In this example we wanted to know at which pressure the volume per atom of Al2Ni2CuRu (P-4m2) reached 14.3 Å³, within 0.1 Å³. We answered this with PBEsol calculations in VASP. We restricted ourselves to 0, 5, 10 and 20 GPa, because no calculations could be carried out at any other setting.

Our first run was at 20 GPa. It gave 13.1 Å³.

At this point the value was too low. We knew that pressure lowers the volume per atom, so we chose 5 GPa as the next setting, on the side that this pointed to. It gave 14.2 Å³. This was within the tolerance, so the search stopped here.